## Finding the biaxial strain in the (0001) plane that gives ZnO (wurtzite) a target volume per atom

The aim of this search is to find the biaxial strain in the (0001) plane at which the volume per atom of ZnO (wurtzite) reaches 11.818 Å³, within 0.020 Å³. Each run is an LDA calculation in CP2K 2026.2. Calculations are possible at 0, +1.5, +3 and +4.5 %. Settings in between these values are not covered.

The search starts at 0 %, where the result is 11.517 Å³.

The current result is too low. Since stretching a crystal usually gives it more volume, the next setting is chosen on the side that corrects this, which is +3 %. It gives 11.818 Å³.

The search is complete after two runs, because this value is within the tolerance.